### Finding the biaxial strain in its plane that gives TiMnCl6 (single layer) a chosen electron affinity

The question here is at which biaxial strain in its plane the electron affinity of TiMnCl6 (single layer) reaches 5.481 eV, to within 0.007 eV. We answer it with PBE calculations in SIESTA. The structures themselves come from an earlier relaxation with PBEsol, not from the method used for the properties. The available settings are -2.4, -1.2, 0, +1.2 and +2.4 %. Any answer therefore has to be one of these values.

The first run, at -2.4 %, gives 5.450 eV. With the starting setting at one extreme and its result too low, the remaining options all lay in one direction. Following that direction, -1.2 % was run next and gave 5.482 eV. This meets the target within the tolerance, and the search stops here. All together, two runs were made. For exactly 5.481 eV, interpolation between the runs points to roughly -1.24 %.